This search identifies, among 10 bismuth-doped crystals, a crystal whose change in volume per atom equals 1.2 % within 0.2 %, calculating one candidate at a time (PBEsol, the unnamed code). Previously calculated distances to the site's neighbours of the candidates are given below.

| candidate | crystal structure | defect | mean distance to neighbours (Å) |
|---|---|---|---|
| CdCu2GeS4 | Pmn2_1 | Bi-doped, cell of 32 atoms | 2.6170 |
| Zn2Sn2Sb3As | C2 | Bi-doped, cell of 32 atoms | 2.8095 |
| Si2GeO6 | C2 | Bi-doped, cell of 36 atoms | 2.0882 |
| Cd2SiGeO6 | R3 | Bi-doped, cell of 40 atoms | 2.1962 |
| Mg2Cd3Se5 | I-4m2 | Bi-doped, cell of 50 atoms | 2.8201 |
| HfTi3N4 | Cmmm | Bi-doped, cell of 32 atoms | 2.3295 |
| Cu2GeS3 | Imm2 | Bi-doped, cell of 30 atoms | 2.6544 |
| PdTe | NiAs type | Bi-doped, cell of 32 atoms | 2.8460 |
| CaSnO3 | R-3 | Bi-doped, cell of 40 atoms | 2.2416 |
| ZnSnAs2 | I-42d | Bi-doped, cell of 32 atoms | 2.7764 |

Earlier results for bismuth-doped crystals show that a larger distance to the site's neighbours mostly goes with a smaller change in volume per atom, which guides the choice.

Bi-doped Cd2SiGeO6 is tried first, with a change in volume per atom of 5.0 %. The value is too high. Bi-doped PdTe, with a larger distance to the site's neighbours (2.8460 Å), gives 0.3 %. From a straight line through the last two points, the target lies at a distance to the site's neighbours near 2.7216 Å. We calculate Bi-doped ZnSnAs2 (2.7764 Å) and obtain 1.1 %. This crystal is the one sought, and the search ends.